The goal is a mean nearest-neighbour distance of 1.992 Å for HfTiNi2O6 (R3), within 0.001 Å. We change the biaxial strain in the (0001) plane and calculate the mean nearest-neighbour distance with PET-OMat-S, using UPET 0.3.1. Only the settings -1.6, -0.8, 0, +0.8 and +1.6 % can be used for the runs.

The search starts at 0 %, with a result of 1.977 Å.

With +1.6 % we get 1.992 Å. We chose this setting because the last value was too low and stretching a crystal usually moves its atoms apart.

This is within the tolerance, so the search ends.